The runs below search 9 crystals of space group R3 for one with a minimum optical phonon frequency of 218.3 cm⁻¹, within 3.0 cm⁻¹. Candidates are taken in turn, and each is calculated with PBEsol in CP2K 2026.2. The known mean atomic masses of the candidates are given in the table that follows.

```
candidate	mean atomic mass (u)
LuTaPb2O6	86.63
AlIn3O6	46.74
Sc3AlO6	25.78
WSn3Pb3O12	71.24
Ti3WPb3O12	60.05
Ni3RuSi3Ge	54.25
AlBi3O6	74.99
WSi3Pb3O12	56.93
Ge7Te6Se	96.64
```

Among crystals of space group R3, earlier results indicate that a higher mean atomic mass mostly goes with a lower minimum optical phonon frequency, so the search was steered by the mean atomic mass of each candidate.

The first candidate is Ge7Te6Se, which gives 65.0 cm⁻¹.

The result is too low. A crystal with a lower mean atomic mass is chosen next, namely AlIn3O6, with 46.74 u, and the calculation gives 132.3 cm⁻¹.

To bring the value up, the search turns to Sc3AlO6, which has a lower mean atomic mass of 25.78 u. Its result is 216.6 cm⁻¹.

With this the search ended, since this crystal meets the target of 218.3 cm⁻¹, after three runs in total.